This exercise finds the strain along [11-20] under uniaxial stress giving SnSeS (P3m1) a band gap of 0.441 eV, within 0.020 eV. All runs are PBE+D3(BJ) calculations in VASP. Only the settings 0, +1.2, +2.4 and +3.6 % are available for runs.

The first run, at +2.4 %, gives 0.539 eV.

The result exceeds the target. A second run at 0 % is needed to see the trend, and it yields 0.749 eV.

Fitting a straight line to the last two results puts the target near +3.5 %. The run at +3.6 %, the nearest setting, gives 0.433 eV.

This falls within the tolerance. The search is complete after three runs.